The task is to pick out, from 11 crystals that contain germanium, a crystal whose minimum direct gap is 0.224 eV within 0.040 eV. Each candidate is calculated in turn with LDA, using GPAW 26.7.0. The structures used here come from an earlier relaxation with rVV10, not with the method used for these values.

Here are the candidates with their mean atomic masses, which are known in advance:

```json
[
  {"candidate": "GeSb4Te7 (P-3m1)", "mean atomic mass (u)": 121.1},
  {"candidate": "GeSe (Pnma)", "mean atomic mass (u)": 75.8},
  {"candidate": "Sc3GeSbS7 (P3m1)", "mean atomic mass (u)": 46.1},
  {"candidate": "GeSnF4 (P2_1)", "mean atomic mass (u)": 44.6},
  {"candidate": "Ge4Te2SeS (Pm)", "mean atomic mass (u)": 82.1},
  {"candidate": "GeBi2Sb2Te7 (P-3m1)", "mean atomic mass (u)": 135.6},
  {"candidate": "GeSnBi4S8 (C2/m)", "mean atomic mass (u)": 91.7},
  {"candidate": "GeSnBi4Se8 (C2/m)", "mean atomic mass (u)": 118.5},
  {"candidate": "Sc4GeTe7 (P-3m1)", "mean atomic mass (u)": 95.5},
  {"candidate": "Y2Ge2O5 (P-3m1)", "mean atomic mass (u)": 44.8},
  {"candidate": "Ge7SnS8 (Cm)", "mean atomic mass (u)": 55.2}
]
```

What helps here is that, for crystals that contain germanium, earlier results show a higher mean atomic mass mostly going with a smaller minimum direct gap. I picked candidates on that basis.

Starting with Y2Ge2O5, the result was 0.916 eV. Too high, so the search moved to a higher mean atomic mass. The next candidate, GeSe with 75.8 u, gave 0.859 eV. That is too high, so the next candidate has a higher mean atomic mass: Sc4GeTe7, with 95.5 u. It gave 1.005 eV. The result for Sc4GeTe7 did not follow the rule of thumb and moved away from the target. The mean atomic mass is clearly not the only thing that matters, so I kept going. Since the result is above the target, I moved to a higher mean atomic mass and took GeSnBi4Se8 (118.5 u), which gave 0.193 eV. That matches the target of 0.224 eV within the tolerance, so this is the crystal I was looking for. It took four runs to find it.